The goal is a mean nearest-neighbour distance of 1.9819 Å, within 0.0009 Å, for MgZn2CdO4 (R3m). The setting to adjust is the strain along [0001] under uniaxial stress, and each run uses PBEsol in Quantum ESPRESSO 7.5. The settings that can be run are -2, -1, 0, +1 and +2 %, and nothing in between.

The search begins at 0 %, which gives 1.9855 Å.

So far the result is too high, and it is known that stretching a crystal usually moves its atoms apart. The search therefore continues with −1 % and obtains 1.9818 Å. That is close enough to 1.9819 Å to lie within the tolerance, so the search stops after two runs.